The biaxial strain in the (0001) plane at which the band gap of AlB5N6 (R32) reaches 3.90 eV, within 0.01 eV, is sought here by calculations with PBE+D3(BJ) in VASP. The settings considered here are restricted to -2, -1, 0, +1 and +2 %.

The first run, at 0 %, yields 3.77 eV. Since the value is too low and the direction of change is not yet known, a second calculation is carried out at −1 %, yielding 3.84 eV. A linear estimate from the last two runs places the target near −1.9 %. The closest setting available is −2 %, and it yields 3.91 eV. The target is thus reached within the tolerance, and the search was completed after three runs.